## Looking for a target ionisation energy among films with (100) faces

Take 11 films with (100) faces. We're looking for an ionisation energy of 6.225 eV, to within 0.080 eV. We compute one candidate at a time, with PBEsol in VASP 6.6.1. Each candidate has a known band gap from earlier calculations. They are listed below.

| candidate | crystal structure | film | band gap (eV) |
|---|---|---|---|
| BaSrTiSnO6(100) | I-4 | 11.3 Å | 2.501 |
| KLiZnS2(100) | I-4m2 | 5.9 Å | 1.406 |
| AlGa4AsP4(100) | Imm2 | 5.8 Å | 0.238 |
| SiO2(100) | P4_12_12 | 10.1 Å | 2.297 |
| La4H3N3(100) | P2/m | 12.0 Å | 1.377 |
| Sr2ScVO6(100) | I4/m | 5.5 Å | 2.055 |
| Li2GeO3(100) | Cmc2_1 | 9.6 Å | 3.740 |
| In2O3(100) | Pbcn | 12.0 Å | 0.965 |
| Si2CN4(100) | Aea2 | 8.3 Å | 3.602 |
| Li2SnO3(100) | Cmc2_1 | 10.1 Å | 2.291 |
| ScGaO3(100) | C2/m | 18.8 Å | 3.486 |

Earlier results on films with (100) faces tell us something. Band gaps and ionisation energies mostly rise together there. A larger band gap points to a higher ionisation energy. That guides the search.

The first run is KLiZnS2(100), and it gives 4.525 eV. Below target. Next is ScGaO3(100), whose band gap is larger, at 3.486 eV. We get 6.483 eV. That's above the target. We go for a smaller band gap: SiO2(100), with 2.297 eV. Result: 7.046 eV. That's the wrong way for SiO2(100), even though the rule of thumb said otherwise. So the band gap isn't everything. The search goes on. We are above the target. The next crystal, Sr2ScVO6(100), has a smaller band gap (2.055 eV) and gives 5.660 eV. Draw a straight line through the last two results. Target at a band gap of about 2.154 eV. So we take Li2SnO3(100), whose band gap is 2.291 eV. That gives 6.198 eV. Good. This is the crystal we wanted.